I wanted to find the pressure at which KLaCr2O6 (P4/mmm) has a mean nearest-neighbour distance of 2.0381 Å, give or take 0.0030 Å, and used PBE in the unnamed plane-wave code to get there. Runs are only possible at 0, 2, 4 and 8 GPa, so I'll stick to those.

First I tried 0 GPa. That gives 2.0599 Å. The result so far is too high, and pressure usually brings the atoms closer together. That points to 4 GPa, and the run there gave 2.0453 Å. The change was in the right direction, just too small, so the next run was at 8 GPa, which gives 2.0321 Å. The target of 2.0381 Å lies between the results for 4 GPa and 8 GPa, which are neighbouring settings, but neither result is within the tolerance. The closer one is 8 GPa, with 2.0321 Å. A straight line between the two results reaches the target at about 6.2 GPa.